There are 13 candidates, all crystals of space group R3. The goal is an effective electron mass of 0.721 mₑ, with a tolerance of 0.040 mₑ. Calculations use PBEsol in Quantum ESPRESSO 7.5, one crystal at a time. Structure relaxation used a different method: PBE.

The minimum direct gap of every candidate is known from earlier calculations. It is listed below.

| candidate | minimum direct gap (eV) |
|---|---|
| AlIn3O6 | 1.638 |
| Cd2GeSnO6 | 0.529 |
| Al3InO6 | 3.495 |
| Al3BiO6 | 2.729 |
| Al5GaN6 | 3.515 |
| Li2TaAsO6 | 2.966 |
| Li2TaPO6 | 3.476 |
| Na2TaNbO6 | 2.743 |
| Li2TaSbO6 | 3.121 |
| Zn2GeSnO6 | 1.125 |
| ScIn3O6 | 2.071 |
| La5ScO9 | 3.861 |
| LiTa2AuO6 | 1.778 |

The choice is guided by earlier results for crystals of space group R3. There, a larger minimum direct gap usually means a larger effective electron mass. Cd2GeSnO6 is calculated first. It gives 0.135 mₑ. That is too low. The next candidate has a larger minimum direct gap: ScIn3O6, at 2.071 eV. It gives 0.258 mₑ. This undershoots. The search turns to Li2TaPO6, whose minimum direct gap is larger at 3.476 eV. The result is 1.179 mₑ. Linear estimate for the minimum direct gap: about 2.777 eV. Nearest remaining candidate: Na2TaNbO6, at 2.743 eV. Result: 0.748 mₑ. This is the crystal sought. The search ends.